### Searching among crystals of space group P4/mmm for a crystal with a chosen formation energy

Calculations at the PBEsol level in VASP 6.6.1 are used here to find, one by one, which of 12 crystals of space group P4/mmm has a formation energy of -2.008 eV/atom, within 0.100 eV/atom.

The table gives the known mean atomic mass of every candidate.

```
candidate   mean atomic mass (u)
Ba2TaSbO6                     67
Zr2AuSbO6                     60
In3ClO4                       55
Sr3Hf2SnO9                    59
Ti2MnPbO6                     45
Nb2CuRu                       88
SnPb3S4                      109
Sr3Hf2NbO9                    57
SnPb3Te3S                    144
Tl4NiPtH4                    108
TiZnPd2                       82
HgPbBi2                      206
```

Among crystals of space group P4/mmm, a higher mean atomic mass has mostly gone with a higher formation energy in earlier results, and the choice here follows this.

The search begins with Sr3Hf2SnO9, which gives -3.091 eV/atom. Too low. Next is Tl4NiPtH4, whose mean atomic mass of 108 u is higher, with a result of 0.165 eV/atom. Next, TiZnPd2 is chosen, since its mean atomic mass of 82 u lies nearest to the 75 u given by a straight line through the last two results. It gives -0.558 eV/atom. Since the result is above the target, Zr2AuSbO6 is chosen next for its lower mean atomic mass of 60 u. Its result is -2.029 eV/atom. Here the result is within the tolerance around the target -2.008 eV/atom, so this is the crystal sought.